### Candidates with a given density from crystals of space group R3m

For 10 crystals of space group R3m, the question is which one has a density of 2.7 g/cm³, give or take 0.2 g/cm³. The density of each candidate is calculated in turn with LDA in the unnamed plane-wave code. The mean atomic mass is already known for every candidate and is listed below.

```
candidate  mean atomic mass (u)
GaInAs2                      84
WS2                          83
InSe                         97
CsMgBiO3                     69
BN                           12
InGaZnO4                     45
SnO2                         50
C3N4                         13
SbAs                         98
MoS2                         53
```

Within crystals of space group R3m, earlier results point to a higher density for those with a higher mean atomic mass, in most cases. This serves as a guide in the search.

1. The first candidate is GaInAs2, and its density comes out as 5.6 g/cm³.
2. The result exceeds the target. Moving to a lower mean atomic mass, the next candidate is InGaZnO4 (45 u), which gives 6.6 g/cm³.
3. The result for InGaZnO4 moved away from the target, against the rule of thumb, so mean atomic mass is not all that counts. The search goes on. Since the value is above the target, a candidate with a lower mean atomic mass is chosen: BN, at 12 u. Its result is 2.4 g/cm³.
4. By a linear estimate from the last two results, the target corresponds to a mean atomic mass of about 14 u. Among those left, C3N4 is nearest with 13 u. It gives 2.6 g/cm³.

The search ends here, since this crystal meets the target of 2.7 g/cm³.